We have 10 crystals that contain nitrogen and want one whose band gap is 4.06 eV, give or take 0.10 eV. We calculate the band gap for one candidate after another with DD-RSH-CAM in the unnamed code. Before these calculations, we relax the crystal structures with a different method, r2SCAN.

Here is the mean atomic mass for all the candidates, known before we begin:

```
candidate         mean atomic mass (u)
AlGa7N8 (P3m1)                      39
ZnAlNO (Pmc2_1)                     31
ZrCdN2 (P3m1)                       58
GaN (wurtzite)                      42
Al2Ga3N5 (Imm2)                     33
CaAlNO (Pmc2_1)                     24
AlN (wurtzite)                      20
AlCdNO (Pmc2_1)                     42
Hf2GeN4 (I-42d)                     69
GaAl3N4 (P6_3mc)                    26
```

We lean on a trend from earlier results. In crystals that contain nitrogen, the ones with a higher mean atomic mass mostly show a smaller band gap, and that tells us where to look.

First up is Al2Ga3N5. It comes out at 4.38 eV.

That is too high, so we pick a crystal with a higher mean atomic mass: GaN, at 42 u, which gives 3.70 eV.

If we draw a straight line through the last two points, the target sits near a mean atomic mass of 37 u. The closest remaining candidate is AlGa7N8, at 39 u, and it gives 4.04 eV.

That matches what we want, so this crystal is our answer.